Which of 13 crystals of space group P3m1 has a minimum direct gap of 1.2 eV, within 0.1 eV? Candidates are calculated one after another with r2SCAN, run in Quantum ESPRESSO. A separate PBEsol relaxation preceded these calculations.

The mean atomic mass of each candidate is already known and is listed below.

<table>
<tr><th>candidate</th><th>mean atomic mass (u)</th></tr>
<tr><td>CdZnS2</td><td>60.5</td></tr>
<tr><td>AlBPN</td><td>20.7</td></tr>
<tr><td>ZnBeS2</td><td>34.6</td></tr>
<tr><td>Cd2HgS3</td><td>86.9</td></tr>
<tr><td>YAlN2</td><td>36.0</td></tr>
<tr><td>SiC3</td><td>16.0</td></tr>
<tr><td>ZnSiN2</td><td>30.4</td></tr>
<tr><td>NaLiS2</td><td>23.5</td></tr>
<tr><td>SiC</td><td>20.0</td></tr>
<tr><td>AlBN2</td><td>16.5</td></tr>
<tr><td>MgZnHgS3</td><td>64.4</td></tr>
<tr><td>KLiS2</td><td>27.5</td></tr>
<tr><td>RbLiS2</td><td>39.1</td></tr>
</table>

The choice was guided by earlier results for crystals of space group P3m1: where the mean atomic mass is higher, the minimum direct gap is mostly smaller. For ZnBeS2, taken first, the minimum direct gap is 3.8 eV. The value lies above the target. A higher mean atomic mass is therefore sought, and MgZnHgS3, at 64.4 u, gives 1.2 eV. The crystal sought has been found.